At which biaxial strain in the (100) plane does the in-plane stress of Ag3Sn (Pmmn) come to 1.361 GPa, within 0.300 GPa? This is found out here by a series of calculations with PBEsol, carried out in the unnamed code. Runs are restricted to a fixed set of settings, namely -2, -1, +1 and +2 %.

A value of −1.311 GPa is found in the first run, which is made at −1 %.

So far the result is too low. It is known that more stretching needs more tensile stress. Accordingly, +2 % is tried next, and 2.217 GPa is obtained.

By a linear estimate through the last two points, about +1.3 % would be needed. The run is therefore made at +1 %, the nearest available setting, and gives 1.188 GPa.

The difference from the target, 1.361 GPa, is now within the tolerance, so the search can be ended.

A complete list of the runs, in the order in which they were made, is given below.

| strain (%) | in-plane stress (GPa) |
|---|---|
| −1 | −1.311 |
| 2 | 2.217 |
| 1 | 1.188 |